We look for the biaxial strain in the (0001) plane that brings the minimum direct gap of B2PN (R3m) to 0.81 eV, allowing a deviation of 0.02 eV. Each run uses GFN1-xTB in tblite. Calculations can only be carried out at the following settings: 0, +1, +2 and +3 %.

At 0 %, the first calculation gives 1.30 eV. Next comes +1 %, which gives 1.14 eV. It is chosen because the first run, made at the extreme setting, gave a value that was too high, so only settings on the opposite side are left to try. From a straight line through the two latest points, the target should be near +3.1 %. At +3 %, the nearest possible setting, we get 0.82 eV. No more runs are needed, since this result is within the tolerance of the target.